# Finding a crystal with a chosen Young's modulus among crystals that contain tellurium

This search looks among 11 crystals that contain tellurium for one whose Young's modulus is 50.8 GPa within 2.0 GPa, calculating candidates one by one with MACE-MPA-0 in MACE. The table below gives the volume per atom of each candidate, taken from earlier calculations.

```
candidate             volume per atom (Å³)
Li2Ga2TeS3 (C2)                       22.8
NbAg3Te3Se (Ima2)                     33.1
MnZnTe2 (C2/m)                        24.2
Al3Te4 (Fd-3m)                        28.3
CdTe (wurtzite)                       36.9
MnGe3Te4 (Cmmm)                       26.6
Ga3CuP2Te2 (P-4m2)                    24.3
SnPb2TeS2 (C2/c)                      29.3
Zn3HgTe2Se2 (Pm)                      28.2
Zn2CdTe3 (Imm2)                       32.0
MgZnCdTeSe2 (Cmc2_1)                  29.0
```

Since earlier results for crystals that contain tellurium show a larger volume per atom mostly accompanying a lower Young's modulus, the search among them relied on this tendency. The first candidate is CdTe, whose Young's modulus comes out as 31.4 GPa. This is too low, so a crystal with a smaller volume per atom comes next: Zn2CdTe3, whose volume per atom is 32.0 Å³. It gives 45.0 GPa. From the last two results, a linear estimate suggests a volume per atom of about 29.9 Å³. Among the remaining crystals, SnPb2TeS2 (29.3 Å³) lies nearest and gives 48.9 GPa. This crystal therefore meets the target of 50.8 GPa, which completes the search after three runs.